## Searching crystals that contain selenium for a chosen bulk modulus

The task: find, among 12 crystals that contain selenium, a crystal whose bulk modulus equals 24.77 GPa to within 3.00 GPa. MACE-MPA-0 calculations in MACE 0.3.16 handle one candidate at a time.

From earlier calculations we already know the volume per atom of every candidate. The table collects these values.

| candidate | volume per atom (Å³) |
|---|---|
| AlInSe3 (C2/m) | 25.24 |
| Li2CdSiSe4 (I-4) | 25.04 |
| ZnHgSe2 (Pna2_1) | 27.04 |
| BeAg2SnSe4 (I-4) | 25.04 |
| BaHfSe2 (R3m) | 34.77 |
| MgZnCd2Se4 (Pm) | 27.81 |
| Mg5CdSe4S2 (Cm) | 26.34 |
| Ba2ZnSeO6 (Fm-3m) | 13.34 |
| CaNi2Se4 (spinel) | 22.64 |
| Nb5Se3S (Cm) | 18.51 |
| Sn7Se5S2 (R-3m) | 26.93 |
| VTl3SeS3 (R3m) | 27.92 |

Earlier results on crystals that contain selenium guide the search. In that group, crystals whose volume per atom is larger mostly have a lower bulk modulus. AlInSe3 comes first. Its bulk modulus is 45.51 GPa. Too high, so we turn to a larger volume per atom and pick VTl3SeS3 (27.92 Å³). The result is 25.96 GPa. The result satisfies the target 24.77 GPa, so the search ends here. It takes two runs.